Here is how I found the biaxial strain in its plane at which GaSbTeSe2 (single layer) has a minimum direct gap of 1.06 eV, to within 0.01 eV. All runs were done with r2SCAN in GPAW 26.7.0. Before these calculations, the structures were relaxed with PBEsol. Runs are possible only at -0.5, 0, +0.5 and +1 %, so that is the set of settings to choose from.

To begin with I tried 0 %, which gave 1.10 eV. The value was too high. A single run says nothing about the direction, so the second run went to +0.5 %, where the result was 1.06 eV. Since this lies within the tolerance, the search was complete after two runs.